Our goal is a crystal with an electron affinity of 3.3 eV, within 0.1 eV, chosen from 12 films that contain oxygen. The calculations use r2SCAN+D3(BJ) in the unnamed code, and we run them for one candidate at a time.

Before we begin, it helps to look at the band gap of each candidate. The values come from earlier calculations and are shown below.

| candidate | crystal structure | film | band gap (eV) |
|---|---|---|---|
| LaScO3(100) | Pnma | 8.6 Å | 4.059 |
| BaBiClO2(100) | Cmcm | 5.8 Å | 3.133 |
| ZnGeO3(10-11) | R-3 | 16.5 Å | 2.475 |
| Nb2O5(010) | Pmmn | 12.9 Å | 1.737 |
| ZnO(110) | P4_2/mnm | 17.6 Å | 1.341 |
| Zn2SiO4(010) | Pbam | 4.7 Å | 2.155 |
| Ba3MoO6(010) | C2/m | 6.0 Å | 2.923 |
| HfO2(100) | P4_2/nmc | 8.9 Å | 3.755 |
| MgZnO2(010) | C2/m | 7.5 Å | 1.365 |
| ScTaO4(010) | P2/c | 17.0 Å | 4.562 |
| ScAlO3(11-20) | R3c | 7.7 Å | 4.330 |
| KClO3(11-20) | R3m | 14.3 Å | 5.637 |

Earlier calculations on films that contain oxygen show a trend that guides our choice: crystals of this kind with a larger band gap mostly have a smaller electron affinity.

The first candidate is ZnGeO3(10-11). Its electron affinity comes out as 4.8 eV. Since the value exceeds the target, the next candidate should have a larger band gap. The calculation for LaScO3(100), whose band gap is 4.059 eV, gives 1.9 eV. The last two results define a straight line, and that line meets the target at a band gap of about 3.294 eV. Of the remaining candidates, BaBiClO2(100), with 3.133 eV, is the best match. It gives 3.3 eV. We can stop here: this crystal meets the target of 3.3 eV.